Finding the strain along [100] under uniaxial stress for a target Fermi velocity in CoNiPt (Imm2)

We look for the strain along [100] under uniaxial stress at which CoNiPt (Imm2) has a Fermi velocity of 3.38 ×10⁵ m/s. A deviation of up to 0.01 ×10⁵ m/s is accepted. The calculations use PBEsol in Quantum ESPRESSO. The only settings that can be computed are -0.75, 0, +0.75 and +1.5 %.

At 0 %, the first run gives 3.35 ×10⁵ m/s. This is too low. With one run, the right direction is unknown. The second run uses +0.75 %. Its result is 3.31 ×10⁵ m/s.

A linear estimate from the last two runs puts the target near -0.56 %. The closest setting that can be used is -0.75 %. The run there gives 3.38 ×10⁵ m/s. This is within the tolerance of the target. The search stops here.